Goal: find among 10 point defects in crystals that contain mercury a crystal whose change in volume per atom is 1.68 %, within 0.20 %. Each candidate was calculated separately with SevenNet-l3i5+D3(BJ) in SevenNet.

Each candidate's distance to the site's neighbours had been calculated earlier. These values are given below.

| candidate | crystal structure | defect | mean distance to neighbours (Å) |
|---|---|---|---|
| HgCdTe2 | R3m | Li-doped, cell of 28 atoms | 2.664 |
| HgCdSe2 | P-4m2 | 25% Bi | 2.826 |
| Cu6Hg3As4S12 | R3 | P-doped, cell of 25 atoms | 2.323 |
| MgCdHgTe3 | P3m1 | Li-doped, cell of 24 atoms | 2.684 |
| MgHg3Te4 | I-42m | P-doped, cell of 32 atoms | 2.466 |
| HgS | zinc blende | 6.25% Pb | 2.792 |
| Zn4Hg4SeS7 | P3m1 | 14.3% Bi | 3.023 |
| HgSe | P3_221 | S-doped, cell of 24 atoms | 2.450 |
| Cd3Hg3Te4Se2 | P3m1 | Ag-doped, cell of 36 atoms | 2.703 |
| HgO | Pnma | N-doped, cell of 32 atoms | 2.073 |

The choice followed earlier results for point defects in crystals that contain mercury, in which a larger distance to the site's neighbours was mostly accompanied by a larger change in volume per atom.

We started with HgCdSe2 with 25% Bi, which gave 7.44 %. The value was above the target. We moved to a smaller distance to the site's neighbours and took P-doped Cu6Hg3As4S12 (2.323 Å), which gave 0.09 %. Joining the last two results by a straight line gave a distance to the site's neighbours of about 2.432 Å. We took S-doped HgSe, the nearest remaining candidate at 2.450 Å, and got −0.67 %. Against the rule of thumb, S-doped HgSe took the result further from the target. The distance to the site's neighbours alone did not decide it, and we continued. Since the result was too low, we chose Li-doped HgCdTe2, with a larger distance to the site's neighbours (2.664 Å). Its result was −1.32 %. The result for Li-doped HgCdTe2 moved away from the target, against the rule of thumb, so the distance to the site's neighbours was not all that counted. The search went on. Since the result was too low, we chose HgS with 6.25% Pb, with a larger distance to the site's neighbours (2.792 Å). Its result was 1.69 %. This crystal met 1.68 %, which ended the search after five runs.